### Setting the share of Sb replaced by As so that AlGaIn2Sb4 (Cm) has the required lattice parameter b

Which share of Sb replaced by As gives AlGaIn2Sb4 (Cm) a lattice parameter b of 4.403 Å, within 0.020 Å? Runs with PET-OMAD-S in UPET settle this. Only 0, 25, 50, 75 and 100 % may be used as settings for the runs.

Starting at 75 %, the calculation gives 4.224 Å.
The value is below the target. With a single run the direction is unknown, so we try 25 %, which gives 4.394 Å.
That is close enough to the target, so we stop here.